Which of 10 crystals of four elements comes to a band gap of 4.084 eV, within 0.100 eV, was determined through successive r2SCAN calculations in GPAW 26.7.0, one candidate per run.

Values of the formation energy from earlier calculations are available for all candidates and are given in the table.

```
candidate             formation energy (eV/atom)
TiNbWSi6 (P2)                             −0.449
AlCd2CuTe4 (I-42m)                        −0.487
W3MoSi7Ge (Pm)                            −0.282
YScIn2N4 (I-4m2)                          −0.956
Hf3WSi5Ge3 (P2)                           −0.327
AlIn3Sb2P2 (Amm2)                         −0.297
Cd8Te6SeS (Pmm2)                          −0.605
YScNb2O8 (P2)                             −3.418
Cs3TlSn2Cl12 (P-4m2)                      −1.661
CdHClO (P6_3mc)                           −1.275
```

For crystals of four elements, earlier calculations indicate that the band gap is mostly smaller where the formation energy is higher. The search made use of this.

A calculation for Cs3TlSn2Cl12, the first candidate, yields 3.141 eV.

The result lies below the target, and the search moves to a lower formation energy. For YScNb2O8 (−3.418 eV/atom) the calculation yields 4.045 eV.

Its result meets the target of 4.084 eV within the tolerance, which identifies it as the crystal sought.